Search among crystals of space group P4mm for a target minimum direct gap

Calculations with HSE06 in VASP are made for one candidate at a time to find which of 16 crystals of space group P4mm has a minimum direct gap of 3.885 eV to within 0.100 eV. The crystal structures were relaxed with PBE beforehand. Values of mean atomic mass, available for all candidates, are given in the following table.

| candidate | mean atomic mass (u) |
|---|---|
| La2SbClF2 | 78.8 |
| La2BiClF2 | 93.4 |
| Ti2SnPbO6 | 51.8 |
| Zn2PbAsP | 88.8 |
| MgTiO3 | 24.0 |
| Sr2ZrTiO6 | 41.0 |
| ScBiO3 | 60.4 |
| NaHf2BiO6 | 68.5 |
| BaSr2AsP | 83.7 |
| HfTi2Sn3O9 | 51.6 |
| BaMg2AsP | 58.4 |
| Ba2SrTi3O9 | 43.3 |
| NaZr2BiO6 | 51.0 |
| Ba2TiPbO6 | 62.6 |
| PbZrO3 | 69.3 |
| TiZnBi2O6 | 62.7 |

The choice of candidates follows a trend seen earlier for crystals of space group P4mm. Where the mean atomic mass is higher, the minimum direct gap is mostly smaller. First candidate: La2SbClF2. Calculated minimum direct gap: 0.690 eV. Since the result is below target, Sr2ZrTiO6 is chosen for its lower mean atomic mass of 41.0 u. It gives 3.839 eV. Sr2ZrTiO6 meets the target with 3.839 eV, after two runs.